We search 8 crystals of space group P-42m for a band gap of 0.25 eV, allowing a tolerance of 0.05 eV. Each candidate is treated individually with CP2K at the rev-vdW-DF2 level.

The following table gives the mean nearest-neighbour distance of the candidates, taken from previous calculations.

| candidate | mean nearest-neighbour distance (Å) |
|---|---|
| TaCuAg2Te4 | 2.6601 |
| Al2GaInN4 | 1.9576 |
| Si6GeSn | 2.4215 |
| MgCd5As4 | 2.7686 |
| Si6SnPb | 2.4687 |
| YAl2InN4 | 2.0095 |
| Cu2WS4 | 2.2723 |
| Si6SnC | 2.1790 |

For crystals of space group P-42m, prior data suggest that the mean nearest-neighbour distance and the band gap move in opposite directions: a larger mean nearest-neighbour distance mostly coincides with a smaller band gap. This relation is used to guide the search.

The first candidate is Si6SnPb, with a calculated band gap of 0.00 eV.

The result being too low, the search proceeds to Cu2WS4, whose mean nearest-neighbour distance of 2.2723 Å is smaller. It returns 1.28 eV.

From a straight line through the last two results, a mean nearest-neighbour distance of about 2.4303 Å is expected to meet the target. The remaining candidate nearest to this is Si6GeSn, at 2.4215 Å, giving 0.24 eV.

This crystal is therefore the one sought, and the search ends after three runs.